# Selection among films that contain oxygen by ionisation energy

Among 16 films that contain oxygen, a crystal is sought whose ionisation energy is 7.11 eV ± 0.10 eV. Candidates are calculated one by one with PBE in CP2K.

For each candidate, the band gap is available from earlier calculations. The values are these:

```
candidate	crystal structure	film	band gap (eV)
LaCuO2(11-20)	R-3m	5.7 Å	1.8
GaCuO2(11-20)	P6_3/mmc	4.5 Å	0.5
HfSiO4(100)	I-4m2	3.7 Å	3.8
InGaZnO4(11-20)	R3m	5.0 Å	1.1
MgO(001)	rock salt	10.5 Å	3.5
Si2GeO6(001)	–	8 Å, Ge at the surface	0.9
Y2O3(0001)	R-3c	7.6 Å	2.7
YBiO3(11-20)	P3m1	3.8 Å	3.3
Si2N2O(010)	Cmc2_1	11.1 Å	3.4
ScGaO3(100)	C2/m	12.7 Å	3.4
Bi2SeO2(101)	I4/mmm	11.2 Å	1.2
ScAlO3(001)	Pnma	9.9 Å	3.5
Ta2O5(010)	Cmmm	12.9 Å	1.0
Al2O3(0001)	R-3c	6.6 Å	5.0
AlInCu2O4(010)	C2/m	7.7 Å	0.2
CaTi2O5(010)	Pmmn	11.8 Å	2.8
```

Rule from earlier results, limited to films that contain oxygen: a larger band gap mostly goes with a higher ionisation energy. This rule guides the choice.

1. Starting with Ta2O5(010), the calculated ionisation energy is 5.51 eV.
2. The result falls short of the target. The next candidate has a larger band gap: CaTi2O5(010) (2.8 eV), giving 6.75 eV.
3. A linear estimate gives about 3.3 eV for the band gap required. Among the candidates not yet calculated, YBiO3(11-20) is closest at 3.3 eV. Its result is 5.49 eV.
4. Deviation: the result for YBiO3(11-20) lies further from the target, although its band gap suggested otherwise. The band gap is not decisive by itself. The search is continued. Since the value lies below the target, Al2O3(0001) is chosen for its larger band gap of 5.0 eV. It yields 7.14 eV.

This crystal is the one sought, and the search ends after four runs.